**Reaching a target band gap in AlGa3In2As6 (Cm) by adjusting the biaxial strain in the (001) plane**

The question here is at which biaxial strain in the (001) plane the band gap of AlGa3In2As6 (Cm) reaches 1.021 eV, within 0.009 eV. We answer it with HSE06 calculations in the unnamed code. All calculations start from crystal structures relaxed with PBEsol. The available settings are limited to 0, +0.5, +1 and +1.5 %.

At +1 %, the first calculation yields 0.920 eV. Since the value is too low and one run shows no direction, we add a run at 0 %. It comes out at 1.026 eV. This is close enough to the target, and no further runs are needed. Between the runs, the value would pass exactly 1.021 eV at about +0.047 %, judging by interpolation.